Question: which of these 9 crystals of the Cu3Au type that contain palladium reaches a Fermi velocity of 8.69 ×10⁵ m/s, within 0.20 ×10⁵ m/s? I answer it by calculating candidates one by one with LDA in FLEUR. All structures were first relaxed with PBEsol, and I used them as they were. The mean atomic mass of each candidate is already known and listed below.

```
candidate  mean atomic mass (u)
InPd3                    108.52
LaPd3                    114.54
MnPd3                     93.55
FePd3                     93.78
Fe3Pd                     68.49
AlPd3                     86.56
Au3Pd                    174.33
MgPd3                     85.89
TiPd3                     91.78
```

In earlier results for crystals of the Cu3Au type that contain palladium, the Fermi velocity is mostly higher when the mean atomic mass is higher. This tells me which candidate to try.

First I calculate MgPd3: 3.30 ×10⁵ m/s.

The value is too low, so the next candidate is Au3Pd, with a higher mean atomic mass of 174.33 u. It yields 8.83 ×10⁵ m/s.

The result is within the tolerance, so this is the crystal I wanted.